Using SIESTA 5.4.2 with optB88-vdW, I determine at which pressure the lattice parameter c of GeSnO2 (Cmc2_1) is 10.937 Å, to within 0.030 Å. The protocol allows runs at 0, 1.5, 3 and 4.5 GPa and at no other settings.

The first run, at 0 GPa, gives 11.549 Å. The last run left the value too high. Given that pressure usually shortens the lattice parameters, the next setting should be 3 GPa. With it I get 11.004 Å. The value moved toward the target without reaching it, so I continue to 4.5 GPa. It gives 10.858 Å. Result of the search: no setting qualifies. The target of 10.937 Å sits between the values from 3 GPa and 4.5 GPa, two neighbouring settings, and both miss the tolerance. The best I have is 3 GPa, at 11.004 Å. A straight line through both results crosses 10.937 Å at about 3.7 GPa.